We want the biaxial strain in the (0001) plane at which CsNaCl2 (R-3m) has a maximum zone-centre phonon frequency without LO shift of 154.3 cm⁻¹, to within 0.6 cm⁻¹. The runs below use PBE in VASP. For this question, the choice is limited to -1.5, 0, +1.5 and +3 %, since those are the only settings at which runs are possible.

The first run, at +3 %, gives 146.6 cm⁻¹.

Starting from an extreme setting, the first result was too low. Settings on that side are exhausted by definition, so we move inward to 0 %. The result there is 154.3 cm⁻¹.

That result is close enough to the target, and the search ends.